Tuning the density of ZrTi3Si4 (Cmc2_1) through the biaxial strain in the (100) plane

The goal is to find the biaxial strain in the (100) plane at which the density of ZrTi3Si4 (Cmc2_1) comes to 4.499 g/cm³, give or take 0.020 g/cm³. The tool for this is PBE, run in the unnamed plane-wave code. The calculations could be run only at -3, -1.5, 0, +1.5 and +3 %.

At -1.5 %, the first calculation yields 4.677 g/cm³.

A known effect guides the next step: stretching a crystal usually lowers its density. The value so far is too high. So the search moves to 0 %. That run gives 4.589 g/cm³.

The last two runs define a straight line. It hits the target at roughly +1.5 %. At +1.5 %, the nearest setting, the value is 4.503 g/cm³.

That counts as a match for 4.499 g/cm³. The search stops after three runs.